Finding the right pressure for a chosen minimum direct gap in InSe (R3m)

The aim is to find the pressure that gives InSe (R3m) a minimum direct gap of 0.61 eV, within 0.02 eV. This is worked out with a series of calculations using PBEsol+D3 in GPAW 26.7.0. The possible settings are 0, 1.5, 3 and 4.5 GPa. Runs at other values are not an option.

A first calculation at 0 GPa yields 0.29 eV.
The opening run sat at one end of the range of settings, and its value was too low. With only one direction left to explore, we move to 1.5 GPa, which produces 0.37 eV.
This is closer, but not there yet. The next run goes further, to 4.5 GPa, and gives 0.61 eV.
This is close enough to the target of 0.61 eV, and the search stops.